## Choosing the share of Cl replaced by Br at which CdCl2 (R-3m) attains a required volume per atom

This section looks for the share of Cl replaced by Br at which the volume per atom of CdCl2 (R-3m) comes to 26.5 Å³ (to within 0.2 Å³). The calculations use PBE+D3(BJ) in the unnamed code. Runs are possible at 0, 33.3, 50, 83.3 and 100 % and at no other settings.

A first calculation at 83.3 % yields 28.5 Å³. The value is too high. A single run cannot tell us in which direction to move, so we try 50 % next, which gives 27.3 Å³. Drawing a straight line through the last two results, we expect the target at about 28 %. The nearest setting we can use is 33.3 %. It gives 26.6 Å³. The result falls within the tolerance, so no further runs are needed. In all, three runs were made.